**Search over biaxial strain in the (001) plane for a chosen in-plane stress of GaIn3AsP3 (Pmm2)**

Calculations with PET-OMat-S+D3(BJ) in UPET are used to find the biaxial strain in the (001) plane at which GaIn3AsP3 (Pmm2) has an in-plane stress of -2.180 GPa, within 0.200 GPa. Runs are available only at the following settings: -2.4, -1.2, +1.2 and +2.4 %.

A first calculation at +2.4 % gives 1.976 GPa. The current value is too high. Since more stretching needs more tensile stress, the next run uses -1.2 %, which gives -1.084 GPa. From the last two runs, a linear estimate places the target at about -2.5 %. At -2.4 %, the nearest setting available, the result is -2.276 GPa. The result matches the target -2.180 GPa within the tolerance, so no further runs are needed.